Cu2SiSe3 (Cc): the biaxial strain in the (010) plane at which a target density is reached

For Cu2SiSe3 (Cc), the biaxial strain in the (010) plane is to be found at which the density comes to 5.48 g/cm³, with a tolerance of 0.01 g/cm³. The runs are done with PBEsol in GPAW 26.7.0. Runs may be carried out at -2.4, -1.6, -0.8 and 0 %, and at no other settings.

A starting run at 0 % yields 5.32 g/cm³.
Because stretching a crystal usually lowers its density, a value that is too low indicates on which side the next setting should lie. The setting -0.8 % was taken and yielded 5.37 g/cm³.
The linear estimate from the last two runs is about -2.56 %. At -2.4 %, the closest setting available, 5.47 g/cm³ is obtained.
This result is accepted, as it falls within the tolerance of the target. The search required three runs.

A complete list of the runs described above is given in the following table, in order of execution.

\begin{tabular}{lr}
\hline
strain (\%) & density (g/cm³) \\
\hline
0 & 5.32 \\
-0.8 & 5.37 \\
-2.4 & 5.47 \\
\hline
\end{tabular}